# Finding the strain along [100] under uniaxial stress that gives Ni4CuAuSn2 (Amm2) a desired uniaxial stress

For Ni4CuAuSn2 (Amm2), the strain along [100] under uniaxial stress is sought at which its uniaxial stress comes to -0.798 GPa, within 0.100 GPa, by means of PBEsol calculations performed with VASP 6.6.1. Calculations are available only at -1, -0.5, +0.5 and +1 %, so the answer can be given only in terms of these settings.

A first calculation at +1 % gives a value of 1.338 GPa.

The value obtained so far is too high, and since more stretching needs more tensile stress, the next run was placed at -0.5 %, which gave -0.596 GPa.

The last step went in the right direction but not far enough, so the next run is made further on, at -1 %, giving -1.155 GPa.

At this point the search stops without success. The results for -1 % and -0.5 % enclose the target of -0.798 GPa, yet these neighbouring settings both miss the tolerance. Of the two, -0.5 % comes closest with -0.596 GPa, and a linear estimate between them puts the target at approximately -0.68 %.